The biaxial strain in the (001) plane at which Si3Sn (P-4m2) reaches a desired mean nearest-neighbour distance

To find where the mean nearest-neighbour distance of Si3Sn (P-4m2) comes to 2.460 Å, within 0.001 Å, we vary the biaxial strain in the (001) plane and calculate each setting with GFN1-xTB in tblite 0.8.0. Only the settings -0.75, 0, +0.75 and +1.5 % are available for calculation.

A first calculation at -0.75 % yields 2.448 Å. So far the result is too low, and physics points the way: stretching a crystal usually moves its atoms apart. The search therefore tries +0.75 % and obtains 2.460 Å. That is within the tolerance, so the search stops here.